At which thickness of a film with (010) faces does the surface energy of ZrTiN (Cmmm) reach 2.430 J/m², within 0.003 J/m²? I answer this with PBE calculations in Quantum ESPRESSO. I can run calculations only at the following settings: 3.8, 7.7, 11.5 and 15.4 Å.

The first run, at 11.5 Å, gives 2.425 J/m².

Too low so far. I probe 7.7 Å to see which way the value moves, and obtain 2.404 J/m².

Since the last step went the wrong way, the next run is at 15.4 Å. The result is 2.432 J/m².

It matches the target of 2.430 J/m² within the tolerance. Search complete.